The task was to set the biaxial strain in the (0001) plane so that HgSn2Te2Se (P-3m1) had a mean nearest-neighbour distance of 3.059 Å, within 0.001 Å. Calculations with PET-MAD-S 1.6 in UPET answered it. The answer had to come from runs at -1.5, -1, -0.5 and 0 %. Those were the only settings allowed.

The search began at 0 %, which gave 3.068 Å. We had a value that was too high. The physics was clear: stretching a crystal usually moves its atoms apart. So -0.5 % came next. Its result was 3.063 Å. From the last two runs, a straight line gave about -0.90 %. We took -1 %, the closest available. It gave 3.059 Å. That fell within the tolerance. No further run was needed.